At which pressure does the band gap of ZnGaTlO4 (R3m) come to 0.416 eV, within 0.004 eV? Calculations with PBEsol, carried out in Quantum ESPRESSO 7.5, are used to answer this. Only the settings 0, 1.5, 3 and 4.5 GPa are available for the runs.

The first run, at 4.5 GPa, gives 0.495 eV. The first run, at the extreme setting, gave a value that was too high, which leaves only one direction open. The run at 1.5 GPa comes next and yields 0.442 eV. Taking the last two runs and assuming a straight line, the target is expected near 0.0 GPa. The nearest possible setting is 0 GPa, and it gives 0.415 eV. The target is thus met within the tolerance, and the search concludes after three runs.